## Setting the lattice parameter c of Cu2AgPd3Sn2 (Pm) by adjusting the share of Pd replaced by Au

At which share of Pd replaced by Au does Cu2AgPd3Sn2 (Pm) attain a lattice parameter c of 5.923 Å within 0.010 Å? I address this question with PBE in VASP. I could only run calculations at 0, 33.3, 66.7 and 100 %, so the answer is restricted to these settings.

At 66.7 %, the first calculation yields 5.769 Å. Since the result is too low and one run does not indicate the direction, I add a run at 33.3 %, which gives 5.736 Å. The last step went in the wrong direction, so I turn to 100 %, on the other side. This gives 5.927 Å. This matches the target of 5.923 Å within the tolerance, so I stopped the search after three runs. Between the runs, interpolation gives about 99.2 % as the setting for exactly 5.923 Å.